# Locating the pressure that yields a desired band gap for B2PN (Pmm2)

This section locates the pressure at which the calculated band gap of B2PN (Pmm2) equals 1.87 eV, within 0.01 eV. All runs use HSE06@PBE in GPAW. Before the calculations, each crystal structure was relaxed with rev-vdW-DF2. No setting other than 0, 0.5, 1 and 1.5 GPa can be sampled.

We start at 1 GPa and obtain 1.92 eV.

This is too high, and one run does not show which direction lowers it. A second run at 1.5 GPa gives 1.87 eV. This value falls inside the tolerance, which concludes the search.